### Which share of Sc replaced by Al gives the longitudinal speed of sound we want for ScNi (CsCl type)

Goal: find the share of Sc replaced by Al that brings the longitudinal speed of sound of ScNi (CsCl type) to 5.62 km/s, give or take 0.04 km/s. Method: PET-OMAD-S, code: UPET. Runs are possible only at 0, 33.3, 66.7 and 100 %.

Starting point: 0 %, which gives 5.53 km/s. The first run sat at one end of the available range and came out too low, so only settings on one side remain. The next run uses 33.3 % and gives 5.63 km/s.

This is close enough to the target of 5.62 km/s, and the search stops after two runs. For exactly 5.62 km/s, interpolation between the runs gives about 30.0 %.